We want the thickness of a film with (111) faces at which Mg2Si (antifluorite) has an electron affinity of 2.516 eV, to within 0.002 eV. To find it we run r2SCAN+rVV10 in VASP at several settings. Only 3.7, 7.3, 11 and 14.6 Å are available as settings for a run.

At 14.6 Å the result is 2.705 eV.

Because the first run already used an extreme setting and its value was too high, the search can only move in one direction. We tried 11 Å next, which gives 2.643 eV.

The value moved toward the target but did not reach it, so we push on to 7.3 Å. The result is 2.517 eV.

That meets the target of 2.516 eV within the tolerance, so no further runs are needed.

Below is the full list of runs, in the same order as they were made.

```json
[
  {"thickness (Å)": 14.6, "electron affinity (eV)": 2.705},
  {"thickness (Å)": 11, "electron affinity (eV)": 2.643},
  {"thickness (Å)": 7.3, "electron affinity (eV)": 2.517}
]
```